The aim is to determine at which strain along [010] under uniaxial stress the mean nearest-neighbour distance of Fe2CoNi4Pt (Pmm2) reaches 2.5001 Å, within 0.0010 Å. This is addressed with calculations at the MACE-MPA-0 level in MACE. Calculations are available only at 0, +1.5, +3 and +4.5 %.

Starting at 0 %, the calculation gives 2.5168 Å. A value that is too high at the very edge of the range leaves only one direction open. Accordingly, +1.5 % is tried next, with a result of 2.5105 Å.

A linear estimate from the last two runs places the target at about +4.0 %. The run is made at +4.5 %, the nearest available setting, and gives 2.4886 Å. The last two results, joined by a straight line, point to about +2.9 %. The nearest available setting is used, at +3 %, and gives 2.4995 Å. This is within the tolerance of the target, and the search ends here.